Using the strain along [111] under uniaxial stress to reach a given minimum direct gap for GaN (zinc blende)

At what strain along [111] under uniaxial stress does the minimum direct gap of GaN (zinc blende) reach 2.63 eV, to within 0.01 eV? We answer this with calculations using HSE06@PBE in GPAW 26.7.0. Before these calculations, all structures were relaxed using PBE. Calculations are possible at 0, +0.75, +1.5 and +2.25 %, but not at any setting in between.

Starting at 0 %, we obtain 2.74 eV. At the extreme setting the value is too high. With no setting further out to try, the search has to continue on the opposite side, and +1.5 % is the next candidate. Its result is 2.63 eV. As this falls within the tolerance, we stop the search, having made two runs in total.